Target: a mean nearest-neighbour distance of 2.9431 Å for InAg9AuSn (P4mm), within 0.0010 Å. Setting varied: strain along [001] under uniaxial stress. Method: PBE in SIESTA 5.4.2. The data set covers -2, -1, 0, +1 and +2 % and no other settings.

The search begins at 0 %, with a result of 2.9577 Å. The last value was too high. It is known that stretching a crystal usually moves its atoms apart. The next run therefore uses -2 %, and the result is 2.9428 Å. This is close enough to 2.9431 Å. The search is complete.